**Tuning the volume per atom of WAs2 (C2/m) by biaxial strain in the (001) plane**

At which biaxial strain in the (001) plane does the volume per atom of WAs2 (C2/m) come to 17.60 Å³, within 0.01 Å³? Calculations with CHGNet 0.3.0 in the chgnet package answer this. Runs are available only at the following settings: -1, -0.5, 0, +0.5 and +1 %.

Starting at 0 %, the calculation gives 17.47 Å³. At this point the value is too low. We know that stretching a crystal usually gives it more volume. Following that, the next choice is +1 %, and the result is 17.60 Å³. That is within the tolerance, so the search ends here.